We want the biaxial strain in the (001) plane that brings the strain normal to the plane of CsGaS2 (C2/c) to 1.06 %, give or take 0.10 %. Calculations with PBE, run in GPAW, are used to find it. The set-up allows -2.4, -1.2, +1.2 and +2.4 % only, so any answer has to come from one of these.

First run at -1.2 %: 0.66 %. -2.4 % was chosen next because a crystal that is stretched in a plane usually gets thinner across it and the last value was too low. It comes out at 1.35 %. Neither -2.4 % nor -1.2 % is close enough, although 1.06 % lies between their results and no setting exists in between. The nearer of the two is -2.4 %, at 1.35 %. A linear estimate gives roughly -1.9 % for the target.